For PtTe2 (single layer) I looked for the share of Te replaced by S that gives a lattice parameter a of 3.806 Å, accepting a deviation of up to 0.020 Å. The calculations were done with SevenNet-l3i5 in SevenNet. Only the following settings can be run: 0, 37.5, 75 and 100 %.

A first calculation at 100 % yields 3.573 Å.

I began at one end of the available settings. The value was too low, so the only settings left to try were on one side, and I continued with 37.5 %. It gave 3.794 Å. The result is within tolerance of the target, so no further runs are needed. Total: two runs.